We seek the strain along [001] under uniaxial stress at which Rb2GeSe3 (C2/m) has an effective hole mass of 1.379 mₑ, to within 0.006 mₑ, and determine it with PBEsol calculations in GPAW. For this question the available settings are -2.4, -1.6, -0.8 and 0 %, and the answer must be drawn from among them.

The first run, at 0 %, gives 1.494 mₑ. The first run used a setting at one end of the available range, and its value came out too high. Only the settings on one side of it therefore remain, and the next is −1.6 %, which gives 1.413 mₑ. A linear estimate from the last two runs places the target near −2.27 %. We take the nearest available setting, −2.4 %, and obtain 1.381 mₑ. At −2.4 % we obtain 1.381 mₑ, which meets the target of 1.379 mₑ. The search took three runs.